Goal: find the pressure that brings the bulk modulus of Al (fcc) to 126.16 GPa, give or take 2.00 GPa. Method: PBEsol, code: Quantum ESPRESSO. Only 0, 2.5, 5 and 10 GPa are available as settings for a run.

A first calculation at 2.5 GPa yields 93.73 GPa.

Below target. To learn which way the value moves, we run at 10 GPa as well and obtain 124.78 GPa. The result lies within the tolerance, and we stop the search at this point.